Among 10 crystals of three elements, one was sought with an effective hole mass of 1.0 mₑ, within 0.1 mₑ. The PBE calculations, run in GPAW 26.7.0, took one candidate at a time. Before these calculations, the crystal structures had been relaxed with r2SCAN. Below are the candidates together with their band gap, as found in earlier calculations.

| candidate | band gap (eV) |
|---|---|
| Ga2HgS4 (Ama2) | 0.7 |
| Nb2Pb3O8 (C2) | 3.0 |
| Cd6SeS5 (P3m1) | 0.8 |
| Mg3Zn5Te8 (Pm) | 1.5 |
| NaBrO3 (R3m) | 3.5 |
| MgZn3O4 (Pm) | 1.3 |
| Be4HgTe5 (I-4) | 2.0 |
| ZrP2S6 (Fdd2) | 2.0 |
| Li6BiSb (P4/mmm) | 0.4 |
| MgGeO2 (R-3m) | 0.9 |

Previous calculations on crystals of three elements had shown a tendency for the effective hole mass to be larger when the band gap was larger. That tendency guided which candidate came next.

The first candidate was Be4HgTe5, with an effective hole mass of 0.3 mₑ. With the result too low, the next pick was NaBrO3, whose band gap was larger at 3.5 eV. It gave 1.0 mₑ. The match was close enough to 1.0 mₑ, and the search among the crystals ended with this one.